## Tuning the lattice parameter c of Na2La2Ti3O10 (I4/mmm) by pressure

The aim is to find the pressure at which the lattice parameter c of Na2La2Ti3O10 (I4/mmm) reaches 28.26 Å, within 0.04 Å. This is determined from PBEsol calculations in VASP 6.6.1. No runs can be made at settings other than 0, 2, 4 and 8 GPa.

The first run, at 0 GPa, gives 28.49 Å. The last result is too high. Given that pressure usually shortens the lattice parameters, the search moves to 2 GPa. This setting yields 28.27 Å. The result lies close enough to the target of 28.26 Å, so no further run is needed.